Which of 8 crystals of space group P4/nmm that contain carbon has a density of 10.008 g/cm³, to within 0.200 g/cm³? Each candidate is calculated in turn with PBEsol in the unnamed code.

Each candidate's mean atomic mass is available beforehand and is given in the table.

```json
[
  {"candidate": "ZrCoBC", "mean atomic mass (u)": 43.2},
  {"candidate": "ZrNbC2", "mean atomic mass (u)": 52.0},
  {"candidate": "LiNiBC", "mean atomic mass (u)": 22.1},
  {"candidate": "TaNbC2", "mean atomic mass (u)": 74.5},
  {"candidate": "TiTaC2", "mean atomic mass (u)": 63.2},
  {"candidate": "ZrTaC2", "mean atomic mass (u)": 74.0},
  {"candidate": "YMnC", "mean atomic mass (u)": 52.0},
  {"candidate": "HfTaC2", "mean atomic mass (u)": 95.9}
]
```

The choice is guided by earlier results for crystals of space group P4/nmm that contain carbon: in these, the density is mostly higher where the mean atomic mass is higher.

1. The first calculation, for HfTaC2, gives a density of 13.812 g/cm³.
2. Too high, so ZrTaC2 is chosen next for its lower mean atomic mass of 74.0 u. Its result is 10.454 g/cm³.
3. The result exceeds the target, so a crystal with a lower mean atomic mass is needed. TiTaC2, with 63.2 u, gives 10.015 g/cm³.

With this result the crystal sought has been found, and the search ends.